### Setting the volume per atom of In5Sb3P2 (Imm2) by adjusting the strain along [010] under uniaxial stress

I want the strain along [010] under uniaxial stress at which In5Sb3P2 (Imm2) has a volume per atom of 30.948 Å³, to within 0.020 Å³. To find it, I run r2SCAN calculations in VASP 6.6.1. The settings available to me are -1, 0, +1 and +2 %, and nothing in between.

The first run, at 0 %, gives 31.093 Å³.

The result is too high. I know that stretching a crystal usually gives it more volume, so the next setting is -1 %. It gives 30.946 Å³.

I am now within the tolerance of the target and stop after two runs.

Interpolating between the runs, I would expect exactly 30.948 Å³ at about -0.99 %.